Using UPET 0.3.1 and PET-OMat-S, we search for the pressure at which ZrMo3N4 (P-3m1) reaches a change in volume per atom of -0.95 % within 0.10 %. Calculations are available only at the following settings: 3, 6, 9 and 12 GPa.

We begin at 6 GPa and obtain -1.96 %.
The value is too low, but one result does not show the direction. A second run at 3 GPa gives -1.01 %.
With this result inside the tolerance, the search ends after two runs.